**A target minimum direct gap for Sn4Se3S5 (single layer): search over the biaxial strain in its plane**

For Sn4Se3S5 (single layer), a minimum direct gap of 1.853 eV is wanted, within 0.009 eV. The biaxial strain in its plane that gives it is found from HSE06@PBE calculations in GPAW. Relaxation of the structures was done beforehand, with PBEsol. The runs are limited to 0, +1.2, +2.4 and +4.8 %.

The first run is made at 0 %. It gives 1.787 eV. Too low a value was returned by the first run. That run had been made at an extreme setting. For this reason the remaining candidates all lie on one side, and +1.2 % is taken next. The result is 1.837 eV.

The step went the right way. It fell short, so +2.4 % is taken next. It gives 1.881 eV. The target of 1.853 eV is bracketed by +1.2 % and +2.4 %. These settings are neighbours, so nothing lies between them. Neither result is within the tolerance. +1.2 % gives the closest value, 1.837 eV. The estimate from a straight line between the two is about +1.6 %.